Using VASP 6.6.1 at the PBE level, we searched for the strain along [001] under uniaxial stress giving TiV2WO8 (P2/m) a volume per atom of 10.736 Å³, within 0.009 Å³. The settings open to us are limited to -3, -1.5, 0, +1.5 and +3 %.

At 0 % the result is 10.658 Å³. The current value is too low. As stretching a crystal usually gives it more volume, +1.5 % is the sensible next step, and it gives 10.699 Å³. Linearly, the target should lie near +2.9 %. The closest setting available is +3 %, and it gives 10.739 Å³. That is within the tolerance of the target, so the search stops here.